# The density of Al2O3 (Pna2_1) as a function of biaxial strain in the (001) plane

The question is this. At which biaxial strain in the (001) plane does the density of Al2O3 (Pna2_1) reach 3.82 g/cm³, within 0.01 g/cm³? We answer it with calculations using r2SCAN in the unnamed code. The available settings are limited to -2, -1, 0, +1 and +2 %. Other settings cannot be computed.

We start at 0 %. The result is 3.77 g/cm³.

Here the result is too low. Since stretching a crystal usually lowers its density, we can tell where to look rather than guess. The next run uses -1 %, and it yields 3.82 g/cm³.

The result lies within the tolerance, so no further runs are needed.